Searching films that contain gallium for a given ionisation energy

The question addressed here is which of 11 films that contain gallium reaches an ionisation energy of 8.28 eV, allowing a deviation of 0.10 eV. Candidates were calculated singly with HSE06@PBE in GPAW. The geometries were taken from an earlier relaxation performed with PBEsol. The table below gives, for each candidate, the band gap obtained in earlier calculations.

| candidate | crystal structure | film | band gap (eV) |
|---|---|---|---|
| Al2Ga3As5(010) | Cm | 6.0 Å | 0.9 |
| Al2Ga2AsP2Cl3(100) | – | 10 Å, As at the surface | 2.0 |
| NbGaO4(100) | C2/m | 17.9 Å | 5.4 |
| Ga2O3(0001) | R-3c | 13.4 Å | 4.5 |
| BaLiGaP2(100) | I-4m2 | 7.9 Å | 0.7 |
| Ga3As2P(100) | Imm2 | 4.0 Å | 2.3 |
| AgGaS2(110) | I-42d | 4.0 Å | 3.6 |
| Ga5InN6(10-10) | P31m | 14.6 Å | 2.6 |
| Al2GaP3(11-20) | P3m1 | 7.7 Å | 2.0 |
| GaAlSb2(11-20) | P3m1 | 6.5 Å | 0.9 |
| AlGa2As2P(100) | I-4m2 | 7.9 Å | 1.8 |

Within films that contain gallium, the band gap and the ionisation energy have mostly risen together in earlier results, those with a larger band gap having a higher ionisation energy. The next candidate is chosen accordingly.

For Al2Ga3As5(010), the first candidate, the calculated ionisation energy is 5.53 eV.

To raise the result, a candidate with a larger band gap is needed. Ga2O3(0001), at 4.5 eV, gives 8.23 eV.

The search ends with Ga2O3(0001), whose value of 8.23 eV meets the target. In total, two runs were needed.